Hf3AlN (Cmcm): setting the bulk modulus by share of Hf replaced by Zr

For Hf3AlN (Cmcm), the question is which share of Hf replaced by Zr gives a bulk modulus of 155.7 GPa, to within 0.9 GPa. It is answered with r2SCAN calculations in the unnamed code. The choice of setting is confined to 0, 33.3, 66.7, 83.3 and 100 %.

A first run at 100 % yields 145.6 GPa.

The search began at one end of the range, where the value came out too low. Moving to the only side left, 83.3 % gives 148.1 GPa.

By a linear estimate the target lies at about 33 %. The nearest setting is 33.3 %, and it returns 156.3 GPa.

That is close enough to 155.7 GPa, and the search finishes here.